Among 9 crystals that contain magnesium, one with a minimum direct gap of 3.20 eV, within 0.08 eV, is wanted. Calculations with AM05 in VASP 6.6.1 treat one candidate at a time. Before these calculations, the structures were relaxed with PBEsol.

The candidates and their known mean atomic masses appear in the table.

| candidate | mean atomic mass (u) |
|---|---|
| Mg2SiGeO6 (R3) | 24.5 |
| MgPbSb4O12 (P-31m) | 50.6 |
| MgSe (wurtzite) | 51.6 |
| Mg4TeSeS2 (P3m1) | 46.0 |
| Mg3Zn2O5 (R-3m) | 28.4 |
| MgN2O6 (Pa-3) | 16.5 |
| Mg2ZnCdO4 (P4mm) | 36.3 |
| MgZnSi2N4 (Pc) | 25.2 |
| MgHfTiO5 (Amm2) | 41.3 |

Among crystals that contain magnesium, a higher mean atomic mass has in earlier results mostly gone together with a smaller minimum direct gap. The search draws on this tendency.

We begin with MgPbSb4O12, which gives 2.59 eV. The result falls short of the target. We therefore turn to MgHfTiO5, whose mean atomic mass of 41.3 u is lower. Its value is 3.19 eV. The result falls within the tolerance around the target. This crystal is therefore the one looked for, found after two runs.